The question is at which strain along [0001] under uniaxial stress the density of Ga2In2SbAs3 (R3m) reaches 5.443 g/cm³, within 0.004 g/cm³. Calculations with WC in SIESTA 5.4.2 answer it. Runs are available only at -1.5, -0.75, 0, +0.75 and +1.5 %.

The first setting is 0 %. It gives 5.401 g/cm³. So far the result is too low. Because stretching a crystal usually lowers its density, the search moved to -0.75 %. That run gave 5.423 g/cm³. A linear estimate from the last two runs puts the target near -1.43 %. The closest setting is -1.5 %, which gives 5.443 g/cm³. The search finished after three runs. The last result is within the tolerance.